For BaSrZr2O6 (P4/mmm), we look for the strain along [001] under uniaxial stress at which the minimum direct gap equals 3.766 eV within a tolerance of 0.006 eV. The answer is found by running r2SCAN calculations in VASP 6.6.1 at several settings. Calculations in this data set can be run only at 0, +0.8, +1.6 and +2.4 %, and no intermediate settings are available.

The search begins at 0 %, where the result is 3.844 eV. The search began at one end of the settings, where the result turned out too high. Only one direction was left open after that, and the following run, at +1.6 %, gave 3.770 eV. This is within the tolerance of the target, so the search ended here after two runs.